Among 15 crystals of space group I-4m2, one is sought with an elastic constant C11 of 364.80 GPa, within 10.00 GPa. Since each elastic constant C11 must be calculated with LDA in VASP, the candidates are taken one by one. The table below lists the formation energy of every candidate, taken from earlier calculations.

```
candidate	formation energy (eV/atom)
Al3AsP2	-0.55
In3As2P	-0.20
Cd3Te2Se	-0.41
GaIn2P3	-0.26
Al3As2P	-0.51
SnSiO4	-2.40
Ga5SbAs2P2	-0.28
TaAl2Ni	-0.22
Zn5TeS4	-0.75
ZrHfSiGeO8	-3.29
Ga3AsP2	-0.38
Si2Ge3C	0.39
Mg2CdHg2Te5	-0.45
ZrHfGe2O8	-2.99
LuTaSi2O8	-3.38
```

Since earlier results for crystals of space group I-4m2 show that a higher formation energy mostly comes with a lower elastic constant C11, the candidates are chosen with this in mind.

The first candidate is LuTaSi2O8, and its elastic constant C11 comes out as 454.06 GPa. This is too high, so a crystal with a higher formation energy is chosen next: ZrHfGe2O8, with a formation energy of −2.99 eV/atom. It gives 398.62 GPa. A linear estimate from the last two results suggests a formation energy of about −2.75 eV/atom. The closest remaining candidate is SnSiO4, at −2.40 eV/atom, which yields 312.86 GPa. After three runs, the search ends without a match. The results so far, together with the rule that guided the search, place the wanted crystal at a formation energy between −2.99 eV/atom and −2.40 eV/atom, yet none of the remaining candidates falls within that interval. The closest result was obtained for ZrHfGe2O8, at 398.62 GPa.